For Sn (diamond), the goal is an electron affinity of 3.89 eV, with a tolerance of 0.03 eV. The setting to vary is the thickness of a hydrogen-capped film with (110) faces, and each run is a PBE calculation in VASP. All geometries had first been relaxed with PBEsol, a different method from the one used here. The available runs cover 4.6, 6.9, 9.2 and 11.5 Å and nothing in between.

We start at 11.5 Å and obtain 4.07 eV.

An extreme setting was tried first, and the result was too high. The settings on the far side of it do not exist, so the search turns to 9.2 Å. This run gives 3.90 eV.

With the target reached within the tolerance, no further runs are needed. In total the search took two runs.